At what biaxial strain in the (11-20) plane does the mean nearest-neighbour distance of InSb (wurtzite) reach 2.8961 Å, within 0.0010 Å? Calculations with PBE in Quantum ESPRESSO 7.5 are used to answer this. The settings open to calculation are restricted to 0, +1, +2 and +3 %.

The first calculation, at +2 %, yields 2.8870 Å. The last value was too low, and stretching a crystal usually moves its atoms apart. Accordingly, +3 % is tried next and yields 2.8956 Å. The result meets the target within the tolerance, and the search stops here, after two runs.